At what biaxial strain in the (0001) plane does Ti3SiB2 (P6_3/mmc) have a strain normal to the plane of 2.4 %, within 0.2 %? CHGNet 0.3.0 runs in the chgnet package are used to find out. At -1.6, -0.8, +0.8 and +1.6 % a run is possible, and at no other setting.

Run one: -0.8 %, giving 1.2 %.

The value so far is too low. Since a crystal that is stretched in a plane usually gets thinner across it, the next setting is -1.6 %. It gives 2.3 %.

That is within the tolerance of the target, so the search ends.